# Finding the biaxial strain in the (001) plane that gives V2ZnO6 (C2) a chosen minimum direct gap

At which biaxial strain in the (001) plane does the minimum direct gap of V2ZnO6 (C2) reach 2.573 eV, within 0.004 eV? Calculations with PBE in CP2K answer this. The structures were relaxed beforehand with PBEsol. The choice is limited to 0, +0.75, +1.5 and +2.25 %, since runs are possible only there.

The search starts at 0 %, which gives 2.638 eV. At the first setting, which lies at one end of those available, the value is too high. It follows that the next candidate is +0.75 %. This run gives 2.604 eV. A linear estimate from the last two runs puts the target near +1.43 %. The closest available setting is +1.5 %, which gives 2.575 eV. This is within the tolerance, so the search ends after three runs.